Using PBE in GPAW 26.7.0, we went through 14 crystals that contain cadmium one candidate at a time, looking for one with a band gap of 1.93 eV, within 0.07 eV. Structural relaxation was carried out separately, with PBEsol, ahead of these calculations. For guidance we list the known mean atomic mass of each candidate:

```
candidate	mean atomic mass (u)
Mg2Cd2SiGeO8 (Imm2)	35.9
CaCdAsI (Pmm2)	88.6
Cd3Bi2 (Pn-3m)	151.0
Mg2ZnCdO4 (C2/m)	36.3
CdTe (NiAs type)	120.0
BeCdTeSe (Pmm2)	82.0
Zn2Cd3Se2S3 (Cm)	72.2
MgCdH3F (Amm2)	26.5
Y2CdSe4 (P-6m2)	86.6
Al2Cd3HgPd2 (Pm)	100.6
CdGePbSe4 (I-4)	101.2
CdTe (rock salt)	120.0
CdSe (rock salt)	95.7
MgCd3Sn4O8 (P3m1)	60.3
```

We are guided by earlier results for crystals that contain cadmium, in which a higher mean atomic mass mostly came with a smaller band gap.

1. Calculating Mg2Cd2SiGeO8 first, we find a band gap of 1.82 eV.
2. The result falls short of the target, which points to a lower mean atomic mass. We therefore take MgCdH3F (26.5 u) and obtain 1.96 eV.

This is close enough to 1.93 eV to satisfy the tolerance, and we take this crystal as the result.